## Band gap of GaInN2 (Pmn2_1) as a function of biaxial strain in the (001) plane

For GaInN2 (Pmn2_1), the biaxial strain in the (001) plane is varied until the band gap is within 0.008 eV of 2.012 eV. The runs use PBE0@PBE in GPAW. Before the present calculations, each structure was relaxed with PBE. Only the following settings can be computed: -2, -1, 0, +1 and +2 %.

At 0 %, the first calculation gives 1.954 eV. Since the result is too low and the direction of change is unknown from one point, a run at +1 % is added. It yields 1.906 eV. A linear estimate based on the last two runs gives roughly -1.2 %. The next run uses -1 %, nearest to that, and yields 1.990 eV. The change was in the right direction but too small. A run further on, at -2 %, gives 2.010 eV. The result lies close enough to the target of 2.012 eV, so no further run is needed.

All runs are summarised below in order of execution.

\begin{tabular}{lr}
\hline
strain (\%) & band gap (eV) \\
\hline
0 & 1.954 \\
1 & 1.906 \\
-1 & 1.990 \\
-2 & 2.010 \\
\hline
\end{tabular}